Runs at different values of the biaxial strain in the (001) plane were performed with rev-vdW-DF2 in Quantum ESPRESSO in order to bring the density of Y2Se3 (Pnma) to 5.633 g/cm³, within 0.008 g/cm³. The settings accessible to the calculations are restricted to -1, 0, +1 and +2 %.

A first run at 0 % gives 5.682 g/cm³. Because stretching a crystal usually lowers its density, and the current value is too high, the search was moved to +2 %. There, 5.572 g/cm³ was obtained.

The straight line through the two latest values crosses the target at roughly +0.9 %. Accordingly, +1 % is chosen as the nearest available setting, and 5.627 g/cm³ is obtained. This result meets the target within the tolerance. The search was accordingly concluded, three runs having been made in all.